For FeSeS (Pmn2_1), the mean nearest-neighbour distance depends on the biaxial strain in the (100) plane. We look for the setting that gives 2.217 Å, within 0.004 Å, using PET-OMAD-S in UPET 0.3.1. The available settings are limited to -2.4, -1.2, 0, +1.2 and +2.4 %. Other settings cannot be computed.

We start at 0 %. The result is 2.241 Å. Here the result is too high. Since stretching a crystal usually moves its atoms apart, we can tell where to look rather than guess. The next run uses -2.4 %, and it yields 2.195 Å.

The last two runs define a straight line. It meets the target at about -1.3 %, so we take the nearest setting, -1.2 %. The result is 2.218 Å. That value is near enough to the target, so we stop after three runs.